Looking through crystals of space group R3m for the right minimum direct gap

The question was which of these 11 crystals of space group R3m reaches a minimum direct gap of 0.5 eV, give or take 0.1 eV. I worked through them one by one with r2SCAN in VASP. The structures themselves come from an earlier relaxation with PBE. I already had the mean atomic mass for all of them:

```
candidate    mean atomic mass (u)
Ti2Si3C5                       24
Zn4SnS5                        54
Si4Ge                          37
InGaZnO4                       45
AlInO3                         38
Al4SbAs3                       57
Al2Ga3P5                       42
Al2Ga3Sb5                      87
BeCd2Hg2Te5                   127
YSc3AlN5                       32
Sn2Pb2SeS3                    103
```

Among crystals of space group R3m, a higher mean atomic mass has mostly gone with a smaller minimum direct gap in earlier results. I let that steer which candidate to try.

The first candidate was Zn4SnS5. Its minimum direct gap is 1.9 eV. Too high. Next I took Sn2Pb2SeS3, whose mean atomic mass is higher (103 u), and got 0.2 eV. Joining the last two results with a straight line, I expected the target at a mean atomic mass of roughly 94 u. So I took Al2Ga3Sb5 (87 u) and got 0.4 eV. So this is the crystal I was looking for, and I stopped after three runs.